The question is at which biaxial strain in the (0001) plane the band gap of BP (P6_3/mmc) reaches 0.652 eV, within 0.005 eV. Calculations with rev-vdW-DF2 in VASP 6.6.1 answer it. Runs are possible only at the following settings: -1.5, -0.75, 0, +0.75 and +1.5 %.

The first run is made at -0.75 %. It gives 0.583 eV.

The value is too low. A single run cannot show the direction. So a second run is made at 0 %, giving 0.609 eV.

The last two results define a straight line. It meets the target near +1.24 %. The next run is at +1.5 %, the nearest available setting, and gives 0.655 eV.

The tolerance is met. The search concludes with three runs in total.